## Candidates from single layers for a given electron affinity

Goal: among 10 single layers, find one with an electron affinity of 3.96 eV (tolerance 0.09 eV). Each candidate is calculated separately in VASP 6.6.1 at the LDA level. Relaxation of the structures was done separately, with PBEsol, before the runs listed here. The table below gives the band gap of the candidates as found in earlier calculations.

| candidate | band gap (eV) |
|---|---|
| SnPHO3 | 4.0 |
| AgSbBr4 | 1.3 |
| ZrSnS4 | 0.1 |
| Hf2TiSnS8 | 0.4 |
| SnPHSe3 | 1.3 |
| WSeS | 1.7 |
| Ge3Sn3Se8S4 | 0.3 |
| CuSbBr4 | 0.6 |
| SnPHS3 | 2.0 |
| GaTe | 1.4 |

For single layers, earlier results link a larger band gap with a smaller electron affinity in most cases. Candidates are picked with this in mind.

First candidate: Ge3Sn3Se8S4, with an electron affinity of 5.75 eV.

To bring the value down, SnPHS3 is chosen (band gap 2.0 eV, larger). Result: 3.92 eV.

This is the crystal that was looked for, so the search stops here.